This search looked for a mean nearest-neighbour distance of 2.207 Å, within 0.040 Å, among 12 crystals that contain rubidium. The mean nearest-neighbour distance was computed candidate by candidate with PBE in VASP.

Known values of the mean atomic mass for the candidates were as follows.

```
candidate     structure  mean atomic mass (u)
RbZn2AsS          I-4m2                  64.6
Cs2RbGaF6         Fm-3m                  53.5
RbNiI3         P6_3/mmc                 105.0
RbLuTeSe           Pmm2                 116.8
Rb2NiO2          I4/mmm                  52.3
RbAlCuN2          P-4m2                  40.8
Rb8NbGaO8          C2/m                  54.1
RbRu2BiO6        P4/mmm                  59.3
RbInSiO4           P6_3                  41.8
Rb3Ag2AuC6N6        P-1                  45.8
RbPb2PBr2         P-6m2                 115.1
RbAgAu6S4            Cm                 125.3
```

Earlier results for crystals that contain rubidium showed that those with a higher mean atomic mass mostly had a larger mean nearest-neighbour distance. This trend guided the choice of candidates.

The first candidate was Cs2RbGaF6, with a calculated mean nearest-neighbour distance of 2.296 Å.

Above target, so the search moved to a lower mean atomic mass: Rb3Ag2AuC6N6 (45.8 u) gave 1.627 Å.

A linear estimate from the last two results placed the target near a mean atomic mass of 52.5 u. The closest candidate left was Rb2NiO2, at 52.3 u, which gave 2.183 Å.

It matched 2.207 Å within the tolerance, which identified it as the crystal looked for. The search took three runs.